The search covers 12 crystals that contain aluminium for a mean nearest-neighbour distance of 2.3448 Å ± 0.0300 Å. Each candidate is calculated separately with rVV10 in VASP 6.6.1.

Known mean atomic mass for all candidates is listed below.

```
candidate     structure  mean atomic mass (u)
Al2Mo            I4/mmm                 49.97
AlSe             P6_3mc                 52.98
ScAl3N4           P-43m                 22.74
Al2GaIn2N5          R3m                 42.34
HfTi3AlN3         P-6m2                 48.89
YAlN2            P4/mmm                 35.98
HfAl2PbO6         I-42m                 53.56
Ti4AlPbC2         P-6m2                 56.21
TiAl3            I4/mmm                 32.20
AlS            P6_3/mmc                 29.52
AlB3N4            P-6m2                 14.43
AlN         zinc blende                 20.49
```

The choice is guided by earlier results for crystals that contain aluminium: where the mean atomic mass is higher, the mean nearest-neighbour distance is mostly larger as well.

1. The first candidate is TiAl3, with a mean nearest-neighbour distance of 2.7134 Å.
2. The result is above target. Next is AlB3N4, with a lower mean atomic mass of 14.43 u, giving 1.5695 Å.
3. Estimating linearly, the target corresponds to a mean atomic mass of about 26.47 u. AlS, at 29.52 u, is run next and gives 2.3358 Å.

This is close enough to 2.3448 Å. The crystal sought has been found after three runs.